For Li2O (antifluorite), the strain along [001] under uniaxial stress is to be found at which the minimum optical phonon frequency equals 452 cm⁻¹ to within 2 cm⁻¹. The question is answered by calculations with HSE06, using the unnamed plane-wave code. No settings other than 0, +1.5, +3 and +4.5 % were considered in the calculations.

At +1.5 %, the first run yields 441 cm⁻¹.

The result lies below the target. To find the direction, a second run is performed at 0 %, which yields 452 cm⁻¹.

This value lies within the tolerance, so the search was concluded after two runs.